The aim is a band gap of 0.721 eV for GaInP2 (P3m1), within 0.005 eV, by changing the strain along [0001] under uniaxial stress. Each setting was calculated with PBE, using GPAW. For the crystal structures, a relaxation with another method, PBEsol, was done first. One thing to be aware of is that the setting cannot be varied freely. Runs are possible at -1, 0, +1 and +2 % and at no other values.

A first run at -1 % gives 0.730 eV.

Starting at an extreme setting has a useful consequence here: the value was too high, so every remaining candidate lies on the same side. The next run used +1 % and returned 0.688 eV.

Now the target is caught between -1 % and +1 %, so 0 % comes next. It gives 0.718 eV.

This is close enough to the target of 0.721 eV, and the search ends after three runs.

Exactly 0.721 eV would lie at about -0.25 %, judging by interpolation between the runs.